Search among crystals that contain aluminium for a target band gap

Which of 10 crystals that contain aluminium has a band gap of 9.6 eV, within 0.2 eV? The band gap is calculated for one candidate at a time, with HSE06@PBE in GPAW. All calculations were performed on structures previously relaxed with PBEsol.

For all candidates, the mean atomic mass is known beforehand. The values are listed below.

```
candidate           mean atomic mass (u)
Al5InAs6 (Pmm2)                       58
Al4Bi2O9 (Pbam)                       45
Ba2TaAlO6 (P4/mmm)                    58
MgAlGa3CdO8 (R3m)                     36
AlBiO3 (P6_3/mmc)                     57
AlGaSbP (R3m)                         62
Li3Al2GaO6 (C2/m)                     20
KAlF4 (P4/mbm)                        24
AlGaS3 (R32)                          39
Y2Al4GaInN8 (C2/m)                    36
```

A trend known from earlier results for crystals that contain aluminium was used: a higher mean atomic mass mostly goes with a smaller band gap.

For the first candidate, AlGaSbP, a value of 1.0 eV is found.

Since the value is too low, a candidate with a lower mean atomic mass is chosen. KAlF4 (24 u) gives 9.5 eV.

The target of 9.6 eV is matched within the tolerance by this crystal, and the search was closed after two runs.